### Selecting among zinc-doped crystals by change in volume per atom

The aim is to find, among 11 zinc-doped crystals, one whose change in volume per atom equals 1.8 % within 0.1 %. Candidates are calculated one at a time with PBEsol, using the unnamed plane-wave code.

For each candidate, the distance to the site's neighbours from earlier calculations is given below.

```
candidate,crystal structure,defect,mean distance to neighbours (Å)
TiAu,P4/nmm,"Zn-doped, cell of 32 atoms",2.9427
Al3GaO6,Cm,"Zn-doped, cell of 30 atoms",2.0762
Ti2SiGe,P2/m,"Zn-doped, +1.5% biaxial strain in the (001) plane, cell of 24 atoms",2.7767
MoN,P6_3mc,"Zn-doped, cell of 48 atoms",2.1623
Si3N4,P31c,"Zn-doped, cell of 28 atoms",1.9141
Sr2CoCu2S2O2,I4/mmm,"Zn-doped, cell of 36 atoms",2.3632
La3Co4Sn13,Pm-3n,"Zn-doped, cell of 40 atoms",3.2171
Ga5InAs6,P3m1,"Zn-doped, cell of 48 atoms",2.4294
W,bcc,"Zn-doped, cell of 32 atoms",2.7498
NiCuPd4Sn2,Pmmm,"Zn-doped, cell of 32 atoms",2.7446
Al6Ge5,R-3c,"Zn-doped, cell of 44 atoms",2.5758
```

The choice of candidates follows a trend from earlier results for zinc-doped crystals: a larger distance to the site's neighbours mostly comes with a smaller change in volume per atom.

The first candidate is Zn-doped MoN, with a calculated change in volume per atom of −0.1 %. To raise the result, we select Zn-doped Si3N4, with a smaller distance to the site's neighbours of 1.9141 Å. Its value is 2.5 %. A straight line through the last two results puts the target at a distance to the site's neighbours of about 1.9809 Å. Of the remaining candidates, Zn-doped Al3GaO6 comes nearest (2.0762 Å), and it gives 1.9 %. With a result matching 1.8 %, this crystal is the one sought, identified after three runs.